Among 14 crystals that contain molybdenum, the search looks for a volume per atom of 25.6 Å³, within 0.6 Å³. Each candidate receives its own calculation with optB86b-vdW in VASP. For every candidate, the mean atomic mass is already known and appears in the table.

```
candidate          mean atomic mass (u)
HfTi2MoN4 (Pmm2)                     53
Ni6MoSi6 (P6/mmm)                    47
WMoTe4 (P-3m1)                      132
HfTi2MoC4 (P2/m)                     52
Ti4AlMo2Sn (R-3m)                    66
MnMo (CsCl type)                     75
ReMoP2I2 (Pmc2_1)                   100
Al5Mo (P6_322)                       38
Ti3MoSi8 (C222)                      39
MoTe2 (P6_3/mmc)                    117
VMoN2 (P-6m2)                        44
MoGe2 (P6_222)                       80
MoS2 (P6_3/mmc)                      53
MoSe2 (R3m)                          85
```

Among crystals that contain molybdenum, a higher mean atomic mass mostly goes with a larger volume per atom, according to earlier results. The search uses this to choose candidates. A calculation for MoSe2, the first candidate, gives a volume per atom of 20.5 Å³. That is too low, so the next candidate has a higher mean atomic mass: MoTe2, with a mean atomic mass of 117 u. It gives 25.3 Å³. This crystal is the one the search looks for, so the search stops here.